Locating a target longitudinal speed of sound among crystals that contain cadmium

The question is which of 11 crystals that contain cadmium has a longitudinal speed of sound of 5.13 km/s, within 0.06 km/s. The longitudinal speed of sound is calculated with r2SCAN+rVV10 in VASP, one candidate at a time. For each candidate the volume per atom is known from earlier calculations and appears in the following table.

| candidate | structure | volume per atom (Å³) |
|---|---|---|
| KCdF3 | cubic perovskite | 16.799 |
| RbCdCl3 | cubic perovskite | 27.840 |
| ZrCd3 | Cu3Au type | 20.844 |
| CdSe | wurtzite | 28.611 |
| CdF2 | fluorite | 12.995 |
| CsCdCl3 | cubic perovskite | 28.493 |
| Cd2SeS | P-4m2 | 26.842 |
| MgCdHgSe3 | P3m1 | 27.901 |
| MgCdHgTe3 | P3m1 | 34.362 |
| Cd4Se3S | P3m1 | 27.726 |
| CdPt3 | Cu3Au type | 15.991 |

Among crystals that contain cadmium, a larger volume per atom has mostly come with a lower longitudinal speed of sound in earlier results, which guides the selection. The search starts with KCdF3, which gives 5.00 km/s. Since the result is too low, CdPt3 is taken next, with its smaller volume per atom of 15.991 Å³. It gives 4.08 km/s. Contrary to the rule of thumb, CdPt3 lies further from the target, which shows that the volume per atom does not decide alone. The search continues. Since the result is too low, CdF2 is taken next, with its smaller volume per atom of 12.995 Å³. It gives 5.10 km/s. This is the crystal in question, and no further candidates need be examined.